Search among crystals of space group Imma for a specified band gap

Calculations with r2SCAN in VASP 6.6.1 were performed for one candidate at a time, in order to identify among 9 crystals of space group Imma one whose band gap is 4.0 eV, within 0.2 eV. For each candidate, the formation energy is known from previous calculations and is shown in the table below.

```
candidate  formation energy (eV/atom)
Mg3SiO                        -1.1375
CrCu2O4                       -1.3093
TiSnS4                        -0.9418
ScZnAlO4                      -3.0280
ZnAlInO4                      -2.2929
YScO3                         -3.8332
BaHfTi2O7                     -3.3712
BaPbO3                        -1.9555
VRu                           -0.2784
```

Earlier results for crystals of space group Imma show that those with a higher formation energy mostly have a smaller band gap. This relation was used to guide the choice of candidates.

First, ZnAlInO4 was calculated, yielding a band gap of 2.8 eV. A crystal with a lower formation energy was needed after this low value, and BaHfTi2O7, at -3.3712 eV/atom, was calculated, giving 3.0 eV. This result is too low, so a candidate with a lower formation energy was taken next: YScO3, with a formation energy of -3.8332 eV/atom. It gave 4.2 eV. This crystal was therefore identified as the one sought, after three runs.